The question for La2GeBr2 (single layer) is this: at which biaxial strain in its plane does its electron affinity come to 4.094 eV, within 0.008 eV? Calculations with r2SCAN in VASP will tell us. In answering this, we are restricted to the settings at which a run can be made, namely 0, +0.8, +1.6 and +2.4 %.

The first run, at 0 %, gives 4.192 eV.

The first run was made at one end of the range of settings, and its value came out too high. Only settings on one side of it are left to try, so we turn next to +1.6 %, which gives 4.092 eV.

That falls within the tolerance, so no further runs are needed, and the search is complete after two runs.

If we interpolate between the runs, the value of exactly 4.094 eV corresponds to about +1.568 %.